The question is which biaxial strain in the (0001) plane gives C (R-3m) a mean nearest-neighbour distance of 1.388 Å, to within 0.003 Å. I answered it with LDA calculations in VASP 6.6.1. Runs are only available at -2, -1, 0, +1 and +2 %.

At 0 % the result is 1.414 Å. The value is too high, and since stretching a crystal usually moves its atoms apart, the next run uses -1 %. It gives 1.400 Å. Drawing a straight line through the last two results gives about -1.9 %. At -2 %, the closest setting, the result is 1.386 Å. That meets the target of 1.388 Å within the tolerance, so no further runs are needed.